### Finding a target volume per atom among crystals of space group Pmm2

The question is which of 9 crystals of space group Pmm2 comes within 0.2 Å³ of a volume per atom of 17.9 Å³. Calculations with PBE in the unnamed code check one candidate at a time.

Already known for each candidate is the mean atomic mass, listed here:

| candidate | mean atomic mass (u) |
|---|---|
| SnC7 | 25.35 |
| Ir2SiGe | 121.29 |
| Y2Sc3In3N8 | 48.07 |
| Zn2Cd4PdPt | 110.24 |
| ZrHfCN | 73.93 |
| Pd2SiGe | 78.39 |
| ZrWO5 | 50.72 |
| ZnCoPdPt | 106.45 |
| Co2NiMo | 68.13 |

The choice follows a trend seen in earlier results for crystals of space group Pmm2. Those with a higher mean atomic mass mostly have a larger volume per atom.

1. The search begins with Co2NiMo, whose volume per atom is 11.9 Å³.
2. The result falls short of the target. We move to a higher mean atomic mass and pick Zn2Cd4PdPt (110.24 u), which gives 17.9 Å³.

That is within the tolerance, so this crystal is the one sought. The search stops here.